Of 12 crystals that contain silicon, which reaches a band gap of 4.4 eV, within 0.2 eV? Calculations with r2SCAN0 in the unnamed code answer this, one candidate at a time. All calculations used structures relaxed earlier with PBE. Each candidate is listed with its known mean atomic mass:

| candidate | structure | mean atomic mass (u) |
|---|---|---|
| In4Si3GeO14 | R-3m | 38.2 |
| Si3PbC4 | P3m1 | 42.4 |
| CeSiO4 | I4_1/amd | 38.7 |
| ZrSiN2O | P2_1 | 32.7 |
| Si3SnO8 | P2/m | 27.6 |
| SiGe5N8 | Pm | 35.9 |
| Si2GeN4 | Pm | 26.4 |
| CoSi | P2_13 | 43.5 |
| In2Si2O7 | Fd-3m | 36.2 |
| ZrSi4GeN8 | Pm | 27.7 |
| HfSiN2O | P2_1 | 50.1 |
| TiSiN2O | P2_1 | 24.0 |

Earlier results for crystals that contain silicon show that a higher mean atomic mass mostly goes with a smaller band gap. This guides the choice of candidates. Si3SnO8 is calculated first and gives 5.9 eV. This is too high, so the next candidate has a higher mean atomic mass: ZrSiN2O, with 32.7 u. It gives 5.5 eV. The value lies above the target, so In4Si3GeO14 is chosen for its higher mean atomic mass, 38.2 u. It yields 4.3 eV. The result is within the tolerance. This crystal is the one sought, found after three runs.